Searching crystals that contain boron for a chosen volume per atom

The task is to find, among 11 crystals that contain boron, one with a volume per atom of 7.65 Å³, give or take 0.50 Å³. Each candidate is calculated in turn with PBE in VASP.

The following table lists the known mean atomic mass of each candidate:

| candidate | mean atomic mass (u) |
|---|---|
| Pd4B (P4/mmm) | 87.30 |
| GaB8 (Cmmm) | 17.36 |
| ScB2Sb3 (P4mm) | 71.98 |
| Al2BN3 (Cm) | 17.80 |
| BeB (Pm) | 9.91 |
| CaB2 (I4/mmm) | 20.57 |
| Zr4B (Im-3m) | 75.14 |
| Be3B2 (C2/m) | 9.73 |
| Ru3B2 (Pn-3m) | 64.97 |
| Al3BP4 (I-42m) | 26.96 |
| BaErB4 (R3m) | 57.97 |

Among crystals that contain boron, a higher mean atomic mass usually goes with a larger volume per atom. The search uses this as a guide.

The search opens with Pd4B. Its volume per atom is 18.81 Å³. The result is too high. The next pick is CaB2, with a lower mean atomic mass of 20.57 u. It returns 12.10 Å³. This is above the target. A candidate with a lower mean atomic mass should help, and Be3B2 has one, at 9.73 u. Its result is 7.72 Å³. This crystal is the one the search was looking for.